Which of 11 crystals that contain gallium had a band gap of 6.154 eV, within 0.200 eV? We calculated one candidate after another with PBE in VASP. Before these calculations, the crystal structures were relaxed with PBEsol. Below is the mean atomic mass of each candidate, which was known before the search.

```
candidate      structure  mean atomic mass (u)
Li4Zn3GaAg8        Pm-3m                  72.3
Li2GaRh            F-43m                  46.6
Al3GaF12           Im-3m                  23.7
Ga2SbF              R-3m                  70.1
AlGa2Sb2As          Imm2                  80.8
GaAlN2            Pmc2_1                  31.2
AlGaF6            P4/mmm                  26.3
GaAlAs2             Ima2                  61.6
GaN          zinc blende                  41.9
Ga2Cu2Se3S        I4/mmm                  66.9
Sc3AlGaN5             Cm                  30.2
```

The choice was guided by earlier results for crystals that contain gallium: a higher mean atomic mass mostly went with a smaller band gap. For the first candidate, AlGa2Sb2As, the band gap came out as 0.235 eV. The value fell short of the target, so we moved to a lower mean atomic mass and took AlGaF6 (26.3 u), which gave 5.295 eV. To bring the value up, we picked Al3GaF12, with a lower mean atomic mass of 23.7 u, and obtained 6.217 eV. With this result the crystal was identified, and the search was complete.